### Searching crystals of space group P4/mmm for a target formation energy

Which of 10 crystals of space group P4/mmm has a formation energy of -0.94 eV/atom, within 0.10 eV/atom? Each candidate is calculated in turn. The calculations use MACE-MPA-0 in MACE 0.3.16.

The table below gives the known mean atomic mass of each candidate.

| candidate | mean atomic mass (u) |
|---|---|
| Sr2ZrTiS6 | 50.67 |
| CsNaAu2 | 137.46 |
| Ca2NbBiO6 | 47.80 |
| Au6PdPt | 185.41 |
| FeAuPt2 | 160.74 |
| MnCoPt6 | 160.54 |
| TiGa5Co | 65.06 |
| LuSc2AlO6 | 38.79 |
| La2MgTiO6 | 44.60 |
| SrCaCu2Se4 | 71.33 |

Earlier results for crystals of space group P4/mmm show a trend. Those with a higher mean atomic mass mostly have a higher formation energy. This guides the choice. The rule applies only to crystals of space group P4/mmm.

A first calculation for Au6PdPt gives -0.02 eV/atom. The result is above the target. So a crystal with a lower mean atomic mass comes next: CsNaAu2, at 137.46 u. It yields -0.26 eV/atom. This lies above the target. The search moves to a lower mean atomic mass. The candidate is SrCaCu2Se4 (71.33 u), and it gives -0.95 eV/atom. The match is found. The search ends here, after three runs.